Among 15 crystals that contain silver, we looked for one with a minimum optical phonon frequency of 117.70 cm⁻¹, allowing 4.00 cm⁻¹, and evaluated the candidates one by one with PET-OMat-S in UPET 0.3.1.

The bulk modulus of every candidate is available from earlier calculations and is collected here.

<table>
<tr><th>candidate</th><th>bulk modulus (GPa)</th></tr>
<tr><td>CuAgHgGeS4 (Ama2)</td><td>53.1</td></tr>
<tr><td>InAgSe2 (P4/nmm)</td><td>54.8</td></tr>
<tr><td>Co9CuAg2 (Pm)</td><td>158.5</td></tr>
<tr><td>Fe3Ag (Cu3Au type)</td><td>126.9</td></tr>
<tr><td>AlCuAgPt (Pmmm)</td><td>145.6</td></tr>
<tr><td>Al9CuAg2 (P4/mmm)</td><td>78.0</td></tr>
<tr><td>GaFe2Cu2Ag3 (Pmmm)</td><td>106.5</td></tr>
<tr><td>NiAgP (Pnma)</td><td>125.5</td></tr>
<tr><td>Al4Ni2AgRh (P4/mmm)</td><td>145.8</td></tr>
<tr><td>Ca3Ag3BiP2 (P-6)</td><td>54.9</td></tr>
<tr><td>AgSn3 (P-6m2)</td><td>51.3</td></tr>
<tr><td>Ni2AgSn (Heusler)</td><td>133.4</td></tr>
<tr><td>CoCuAg2 (P-6m2)</td><td>117.8</td></tr>
<tr><td>AgMo (Cmmm)</td><td>162.6</td></tr>
<tr><td>Cu2AgRh (Pmm2)</td><td>138.2</td></tr>
</table>

Among crystals that contain silver, a higher bulk modulus has mostly gone with a higher minimum optical phonon frequency in earlier results, and this guides which candidate to try.

A first calculation for InAgSe2 yields a minimum optical phonon frequency of 25.02 cm⁻¹. As this falls short of the target, we moved to Co9CuAg2, a crystal with a higher bulk modulus (158.5 GPa), which gives 64.74 cm⁻¹. Since the result is too low, we chose AgMo, whose bulk modulus is higher at 162.6 GPa, and obtained 116.82 cm⁻¹. That is close enough to the target, 117.70 cm⁻¹, and the search ends with this crystal after three runs.